## Finding a crystal with a chosen formation energy among crystals of space group Imm2 that contain selenium

Among 15 crystals of space group Imm2 that contain selenium, we want one whose formation energy comes to -0.421 eV/atom, within 0.030 eV/atom. The calculations use LDA in VASP 6.6.1, one candidate at a time. We already have the mean atomic mass for all candidates, as listed here:

```
candidate	mean atomic mass (u)
Pb4TeSe3	149.2
MgZn2Se3	65.3
Cd4PbSe5	105.2
Hg3TeSeS	140.1
Ag2Bi2Se3S	112.8
Zn3Be2Te4Se	80.4
Cd3TeSeS	96.0
Mg4PbSe5	69.9
Mg2Sn3SeS4	61.2
Y4Te4SeS	97.7
Hg4PbSe5	140.4
ZnCd2Te2Se	104.1
Mg2Pb3SeS4	87.7
Zn3Hg2Te4Se	118.7
Zn3Pb2Te4Se	120.0
```

Here is a helpful pattern from earlier results: among crystals of space group Imm2 that contain selenium, the mean atomic mass and the formation energy mostly rise together. So we let the mean atomic mass guide our choice.

The first candidate is Cd3TeSeS, which gives -0.499 eV/atom.

Too low. So we look for a higher mean atomic mass and choose ZnCd2Te2Se, at 104.1 u. Its result is -0.413 eV/atom.

So this is the crystal we were looking for, and the search stops here after two runs.